### Maximum atomic spin moment among crystals of two elements

The question was which of 14 crystals of two elements had a maximum atomic spin moment of 0.77 μB, within 0.10 μB. The maximum atomic spin moment was calculated for one candidate at a time with PBE in VASP 6.6.1. The density of states near the Fermi level of each candidate, known from earlier calculations, was as follows.

| candidate | structure | DOS within 0.2 eV of the Fermi level (states/eV per atom) |
|---|---|---|
| CoCu | NiAs type | 1.004 |
| Mn3Sn | I4/mmm | 0.604 |
| Fe4Co3 | R3 | 1.011 |
| MnAu2 | I4/mmm | 0.334 |
| Ni2Pd | Immm | 1.667 |
| NiAu | R-3m | 1.272 |
| Mn3Al | I4/mmm | 0.925 |
| TmN | rock salt | 3.504 |
| MnFe7 | Cmmm | 1.012 |
| Ni7Au | P4/mmm | 1.739 |
| Fe3Ni4 | C2/m | 0.966 |
| AlCo3 | Cu3Au type | 1.561 |
| FeIr3 | Cu3Au type | 1.226 |
| YNi5 | P6/mmm | 1.007 |

In earlier results for crystals of two elements, those with a higher density of states near the Fermi level tended to have a smaller maximum atomic spin moment. Candidates were chosen with this in mind.

MnAu2 was calculated first. Its maximum atomic spin moment was 3.89 μB. The value lay above the target, so Ni7Au, with a higher density of states near the Fermi level (1.739 states/eV per atom), followed. It gave 0.69 μB. With this result the crystal sought was found, and no further candidates were calculated.